We search 13 crystals of three elements for a density of 4.867 g/cm³, within 0.300 g/cm³, calculating one candidate at a time with LDA in SIESTA.

We already know the mean atomic mass of every candidate, so we list it here:

| candidate | mean atomic mass (u) |
|---|---|
| CuAuSn2 (Pmma) | 124 |
| MoSeS (R3m) | 69 |
| Ti3VSi8 (Amm2) | 35 |
| CaCo2Ge2 (I4/mmm) | 61 |
| TaCrAl10 (P312) | 42 |
| LiCu2F4 (spinel) | 30 |
| WSiO4 (I4_1md) | 46 |
| Ni5CuSn6 (P-3m1) | 89 |
| Pt2SiGe (Pmn2_1) | 123 |
| Ba3SnO4 (I4/mmm) | 74 |
| Hf2Ru3N5 (I4/mmm) | 73 |
| AlInP2 (P-4m2) | 51 |
| B2SbAs (R3m) | 55 |

For crystals of three elements, earlier results tell us something useful: when the mean atomic mass is higher, the density is mostly higher too. So we let the mean atomic mass steer the search. The first candidate is B2SbAs, which gives 5.772 g/cm³. Since we're above the target, we try WSiO4, with its lower mean atomic mass of 46 u. It gives 8.277 g/cm³. The result for WSiO4 moves away from the target, against the rule of thumb, so mean atomic mass is not all that matters. We keep searching. Since we're above the target, we try LiCu2F4, with its lower mean atomic mass of 30 u. It gives 4.602 g/cm³. So this is the crystal we are looking for, and we stop after three runs.